Which of 11 crystals of space group R3m has a band gap of 2.4 eV, within 0.1 eV? Candidates are calculated one after another with B3LYP, run in VASP. Prior to these calculations, all structures had been relaxed with PBEsol. The candidates, with their known mean atomic mass:

```json
[
  {"candidate": "Zn2SeS", "mean atomic mass (u)": 60.45},
  {"candidate": "Tl3AsS3", "mean atomic mass (u)": 112.03},
  {"candidate": "SiGe4SnN8", "mean atomic mass (u)": 39.24},
  {"candidate": "Cd2SnPb2S5", "mean atomic mass (u)": 91.82},
  {"candidate": "Cu2IBr", "mean atomic mass (u)": 83.47},
  {"candidate": "SrTiO3", "mean atomic mass (u)": 36.70},
  {"candidate": "Zn3Cd2Se2S3", "mean atomic mass (u)": 67.51},
  {"candidate": "InGaZnO4", "mean atomic mass (u)": 44.85},
  {"candidate": "Al3InSb4", "mean atomic mass (u)": 85.35},
  {"candidate": "CaTiO3", "mean atomic mass (u)": 27.19},
  {"candidate": "Al3In2P5", "mean atomic mass (u)": 46.55}
]
```

Earlier results for crystals of space group R3m show that those with a higher mean atomic mass mostly have a smaller band gap. This was used to guide the choice.

First candidate: SrTiO3. Result: 3.7 eV. The result is too high, so a crystal with a higher mean atomic mass is taken next: Cu2IBr, with 83.47 u. It gives 2.4 eV. The crystal sought has been found.